The aim is to find, among 8 crystals of three elements, one with a density of states at the Fermi level of 0.41 states/eV per atom (tolerance 0.01 states/eV per atom). Candidates are calculated one by one using revPBE in SIESTA. Structures were taken as relaxed with PBEsol prior to the calculations reported here.

Each candidate's mean atomic mass, known in advance, is as follows.

| candidate | structure | mean atomic mass (u) |
|---|---|---|
| TaNbSi2 | R-3m | 83 |
| HfTaSi2 | R-3m | 104 |
| ZrTaSi2 | R-3m | 82 |
| CrSbO3 | P4mm | 44 |
| TiTaSi2 | R-3m | 71 |
| CoSbO3 | P4mm | 46 |
| NiSbO3 | P4mm | 46 |
| TaVSi2 | R-3m | 72 |

Earlier work on crystals of three elements suggests that their mean atomic masses and densities of states at the Fermi level mostly rise together, a higher mean atomic mass going with a higher density of states at the Fermi level. That guided the selection here.

1. Starting with ZrTaSi2, the calculated density of states at the Fermi level is 0.61 states/eV per atom.
2. The value is above the target, so TiTaSi2 is chosen for its lower mean atomic mass of 71 u. Its result is 0.64 states/eV per atom.
3. Against expectation, TiTaSi2 took the result away from the target. Clearly more than mean atomic mass is involved. The search proceeds with the remaining candidates. To bring the value down, a candidate with a lower mean atomic mass is needed. NiSbO3, whose mean atomic mass is 46 u, gives 0.42 states/eV per atom.

This crystal is therefore the one sought, and the search ends here.